The 15 crystals that contain potassium are searched for a minimum direct gap of 3.06 eV, within 0.10 eV, by calculating one candidate at a time with r2SCAN in VASP. All calculations use structures relaxed earlier with PBE. Each candidate's mean atomic mass is known beforehand and listed below.

```json
[
  {"candidate": "KScO2 (R-3m)", "mean atomic mass (u)": 29.0},
  {"candidate": "K5Br4Cl (I4/mmm)", "mean atomic mass (u)": 55.1},
  {"candidate": "KScHf2O6 (Pmm2)", "mean atomic mass (u)": 53.7},
  {"candidate": "K2SnPbCl6 (P4/mmm)", "mean atomic mass (u)": 61.7},
  {"candidate": "K2BrCl (P4/mmm)", "mean atomic mass (u)": 48.4},
  {"candidate": "KYHf2O6 (Fm-3m)", "mean atomic mass (u)": 58.1},
  {"candidate": "KSbS2 (C2/c)", "mean atomic mass (u)": 56.2},
  {"candidate": "K2Si2Sn2O7 (P-3m1)", "mean atomic mass (u)": 37.2},
  {"candidate": "KYZr2O6 (Amm2)", "mean atomic mass (u)": 40.6},
  {"candidate": "KNbCu2Se4 (Ama2)", "mean atomic mass (u)": 71.9},
  {"candidate": "KPb2IO6 (Fm-3m)", "mean atomic mass (u)": 67.6},
  {"candidate": "K5NaTe3 (P-62m)", "mean atomic mass (u)": 66.8},
  {"candidate": "KZn4AsO3 (P-6m2)", "mean atomic mass (u)": 47.1},
  {"candidate": "KAs4BrO6 (P6/mmm)", "mean atomic mass (u)": 42.9},
  {"candidate": "K2WO4 (spinel)", "mean atomic mass (u)": 46.6}
]
```

For crystals that contain potassium, earlier results link a higher mean atomic mass mostly to a smaller minimum direct gap. The search uses this to choose candidates.

For K5NaTe3, the first candidate, the minimum direct gap is 1.55 eV.

Too low, hence a lower mean atomic mass. K5Br4Cl, at 55.1 u, gives 5.00 eV.

By a straight line through the last two results, the target lies at a mean atomic mass of about 61.7 u. K2SnPbCl6 (61.7 u) is nearest and yields 1.60 eV.

A straight line through the last two points calls for a mean atomic mass of about 58.9 u. KYHf2O6, whose mean atomic mass is 58.1 u, comes nearest and gives 3.07 eV.

With the result inside the tolerance of the target, this crystal is the one sought. The search took four runs.